To find which of 13 crystals that contain boron reaches a maximum zone-centre phonon frequency without LO shift of 465.12 cm⁻¹ within 20.00 cm⁻¹, candidates are calculated in turn with PBEsol in Quantum ESPRESSO 7.5.

The table below gives the volume per atom of each candidate, taken from earlier calculations.

| candidate | volume per atom (Å³) |
|---|---|
| B3P2N (Imm2) | 9.5 |
| B2SbP (P-4m2) | 14.4 |
| B2PN (I-42d) | 8.5 |
| AlB4As4N (R3m) | 13.2 |
| Al2GaBSb4 (Pmm2) | 25.9 |
| B2PN (Pmc2_1) | 8.6 |
| InBAsN (R3m) | 14.8 |
| Sc3InB (Pm-3m) | 19.9 |
| YRh3B (Pm-3m) | 14.3 |
| InB2AsP2 (P3m1) | 16.1 |
| CaB6 (Pm-3m) | 10.1 |
| BPS4 (I-4) | 18.5 |
| Al3BN4 (P-43m) | 9.2 |

The search is guided by a trend seen in earlier results for crystals that contain boron, where a larger volume per atom mostly comes with a lower maximum zone-centre phonon frequency without LO shift.

The search starts with B2SbP. Its calculated maximum zone-centre phonon frequency without LO shift is 702.28 cm⁻¹. To bring the value down toward the target, we move to a larger volume per atom with Sc3InB, whose volume per atom is 19.9 Å³. Its result is 458.67 cm⁻¹. This crystal meets the requirement, and the search is complete after two runs.